We want the density of AlGa3AsP3 (Cm) to be 3.92 g/cm³, within 0.01 g/cm³. The question is which biaxial strain in the (010) plane gives this. Calculations with PBE in GPAW answer it. Calculations are available only at -1.5, 0, +1.5 and +3 %.

Start with 0 %. The calculation returns 3.84 g/cm³.

We have a value that is too low. It is known that stretching a crystal usually lowers its density. This points to -1.5 % as the next setting. That run gives 3.92 g/cm³. This value is close enough to the target of 3.92 g/cm³. The search stops here.